Finding the strain along [001] under uniaxial stress that gives BaNaGaIn2P4 (P-42m) a set volume per atom

The volume per atom of BaNaGaIn2P4 (P-42m) depends on the strain along [001] under uniaxial stress. We look for the setting that gives 28.31 Å³, within 0.02 Å³. Each run uses PBE in VASP 6.6.1. Only a fixed set of settings is available: -4.5, -3, -1.5 and 0 %.

At 0 % the calculation gives 28.62 Å³.
Here stretching a crystal usually gives it more volume. Our result is too high, so −1.5 % is the sensible next step. It yields 28.46 Å³.
A straight line through the last two runs reaches the target at about −2.9 %. The nearest available setting is −3 %. It gives 28.30 Å³.
This meets the target of 28.31 Å³. The search ends.